# Dependence of the density of NiWO4 (P2/c) on biaxial strain in the (100) plane

The biaxial strain in the (100) plane at which the density of NiWO4 (P2/c) reaches 8.165 g/cm³, within 0.010 g/cm³, is sought by calculations with PBEsol in VASP. Only the settings -3, -2, -1 and 0 % are available for runs.

At 0 %, a value of 8.137 g/cm³ is obtained in the first run.

Because stretching a crystal usually lowers its density, and the value so far is too low, the search was moved to −1 %. A value of 8.209 g/cm³ was found.

8.165 g/cm³ is bracketed by the results for −1 % and 0 %, two neighbouring settings, but neither result is within the tolerance, so no setting is found. The nearest result, 8.137 g/cm³, was obtained for 0 %. Interpolation along a straight line between the two gives about −0.4 %.